Which biaxial strain in its plane gives NbS2 (single layer) a minimum optical phonon frequency of 139 cm⁻¹ within 2 cm⁻¹? Runs with GFN1-xTB in tblite answer this. The available settings are limited to 0, +1.5, +3 and +6 %.

At 0 % the value is 187 cm⁻¹. With the value from the extreme setting too high, the search moves inward to +3 %, which gives 167 cm⁻¹. A straight line through the last two results points to about +7.2 %. The nearest setting, +6 %, gives 140 cm⁻¹. That matches 139 cm⁻¹ within tolerance, and the search stops here, after three runs.